At which share of Zn replaced by Mn does the lattice parameter c of Zn2SeS (P-4m2) come to 5.602 Å, within 0.002 Å? I answered this with PET-OMat-S calculations in UPET. Runs can be done at 0, 6.25, 12.5 and 25 % and at no other setting.

The first run, at 25 %, gave 5.627 Å. My first run used a setting at one end of the available range, and its value was already too high. That left only the settings on one side, so I ran 12.5 % next, which gave 5.609 Å. A straight line through the last two runs reaches the target at about 7.6 %. The nearest setting available is 6.25 %, and it gave 5.601 Å. Since this lies within the tolerance, no further runs were needed. The search took three runs in total.